It is to be determined at which biaxial strain in the (001) plane a minimum optical phonon frequency of 74 cm⁻¹ ± 1 cm⁻¹ is obtained for VF2 (rutile). PBE calculations are run in VASP for this. Runs can be performed at the following settings only: -1, -0.5, 0, +0.5 and +1 %.

A starting run at 0 % yields 66 cm⁻¹. The value is too low. Since the direction is not yet known, −1 % is tried next, and 52 cm⁻¹ is obtained. A straight line through the last two runs reaches the target at about +0.57 %. The nearest available setting, +0.5 %, gives 74 cm⁻¹. The result lies close enough to the target, and no further runs are needed. In total, three runs were made.